The target is an in-plane stress of 2.810 GPa for Al2Os (I4/mmm), with a tolerance of 0.300 GPa. Runs with SevenNet-l3i5 in SevenNet 0.13.0 are made at different values of the biaxial strain in the (110) plane until it is met. Runs can be carried out at -1, -0.5, +0.5 and +1 %, and at no other setting.

A first run at -1 % gives -3.217 GPa. So far the value is too low. The relevant fact is that more stretching needs more tensile stress. Accordingly, -0.5 % is tried next. Its result is -1.554 GPa.

A linear estimate based on the two most recent runs gives about +0.81 %. The nearest setting available is +1 %, and the result there is 2.792 GPa. This result is within the tolerance. No further run is needed.